Here is a search problem. For BaTiO3 (P4mm), at which biaxial strain in the (001) plane does the volume per atom come to 12.70 Å³ within 0.02 Å³? The runs use PBEsol in VASP. Keep in mind that results can be obtained for -2, -1, 0, +1 and +2 % only, so those are the settings we can check.

The first run, at −2 %, gives 12.53 Å³. With the result too low, we use a piece of physics: stretching a crystal usually gives it more volume. That puts the next setting at 0 %, and the calculation gives 12.66 Å³. Using a linear estimate through the last two points gives about +0.6 %. The nearest setting is +1 %, and there the value is 12.76 Å³. The target of 12.70 Å³ lies between the results for 0 % and +1 %, which are neighbours among the available settings, but neither result is within the tolerance. The closest is 0 %, with 12.66 Å³. A straight line between the two results would reach the target at about +0.4 %.